# Finding the biaxial strain in the (001) plane at which Sr2InSbN4 (C2/m) reaches a wanted in-plane stress

This search targets an in-plane stress of -3.27 GPa (within 0.30 GPa) for Sr2InSbN4 (C2/m), varying the biaxial strain in the (001) plane. All runs use PET-OMat-S in UPET. Runs can be performed at -1.5, -0.75, +0.75 and +1.5 %, but not at any intermediate setting.

The first calculation, at +0.75 %, yields 1.54 GPa. So far the value is too high. We know that more stretching needs more tensile stress, so the search continues with -0.75 % and obtains -1.65 GPa.

A straight line through the last two runs reaches the target at about -1.51 %. The nearest available setting, -1.5 %, gives -3.45 GPa. This is within the tolerance, so the search ends here after three runs.